Target: a density of 6.634 g/cm³ for GaTlTeSe (P3m1), within 0.020 g/cm³. Variable: biaxial strain in the (0001) plane. Method: PBE+D3(BJ) in GPAW. The settings at which a run can be performed are -3.6, -2.4, -1.2 and 0 %, and no intermediate values are available.

The search starts at -2.4 %, which gives 6.846 g/cm³. With the result too high, the search turns to the side indicated by physics: stretching a crystal usually lowers its density. Accordingly, 0 % is run next and returns 6.630 g/cm³. The result matches 6.634 g/cm³ within the tolerance. The search ends here.